Finding the biaxial strain in its plane that gives TaWTe4 (single layer) a chosen mean nearest-neighbour distance

The aim is to find the biaxial strain in its plane at which TaWTe4 (single layer) has a mean nearest-neighbour distance of 2.768 Å, to within 0.001 Å. Each trial setting is calculated with PET-OMat-S using UPET. Runs are available at -1.5, 0, +1.5 and +3 % and at no other settings.

The search opens with a run at 0 %, which gives 2.761 Å. The value obtained so far is too low. Since stretching a crystal usually moves its atoms apart, the next run uses +1.5 %, which gives 2.768 Å. That is within the tolerance, and the search stops here, after two runs in total.